For TaC (rock salt), the biaxial strain in the (001) plane is sought at which its density comes to 14.62 g/cm³, within 0.02 g/cm³, by means of PBEsol calculations performed with GPAW 26.7.0. Calculations are available only at -0.5, 0, +0.5 and +1 %, so the answer can be given only in terms of these settings.

A first calculation at +0.5 % gives a value of 14.49 g/cm³.

The present value is too low. Given that stretching a crystal usually lowers its density, the appropriate step is towards 0 %, and the run at that setting returned 14.61 g/cm³. Since this agrees with the target of 14.62 g/cm³ within the tolerance, no further runs are needed.